We want the strain along [001] under uniaxial stress at which MnNi (CsCl type) has a transverse strain of 0.7 %, give or take 0.1 %. To find it we run r2SCAN calculations with the unnamed plane-wave code. What we have to work with is a fixed set of settings, namely -2, -1, +1 and +2 %.

We start at +2 %, which gives -1.0 %. What we have so far is too low. Physics helps here: a crystal that is stretched in one direction usually shrinks across it. Following that, the next setting is +1 %, and it gives -0.4 %. Following a straight line through the last two results lands us near -0.8 %. Running at the closest setting, -1 %, we get 0.4 %. Drawing a straight line through the last two points puts the target near -1.7 %, so we go to -2 %, the closest available setting, and get 0.7 %. So we have hit the target of 0.7 % within the tolerance, and it took four runs in total.